The task is to find, among 12 crystals that contain aluminium, one whose density is 3.34 g/cm³ within 0.10 g/cm³. Calculations use MS2 in VASP, one crystal at a time. The table gives the known mean atomic mass for every candidate.

| candidate | structure | mean atomic mass (u) |
|---|---|---|
| ScAl | CsCl type | 36 |
| AlInAs2 | P-4m2 | 73 |
| ScAlN2 | P-4m2 | 25 |
| GaAlSb2 | C222 | 85 |
| Y2AlInN4 | I-4m2 | 47 |
| AlIn3N4 | Pc | 53 |
| AlRu | R-3m | 64 |
| AlN | zinc blende | 20 |
| GaAl3N4 | P-43m | 26 |
| InAlN2 | P3m1 | 42 |
| AlInP2 | R3m | 51 |
| AlNi | CsCl type | 43 |

Guide for crystals that contain aluminium, from earlier results: a higher mean atomic mass mostly comes with a higher density.

1. The search starts with GaAl3N4, which gives 4.06 g/cm³.
2. That is too high, so a crystal with a lower mean atomic mass is next: AlN, at 20 u. It gives 3.28 g/cm³.

This crystal is the one looked for, found after two runs.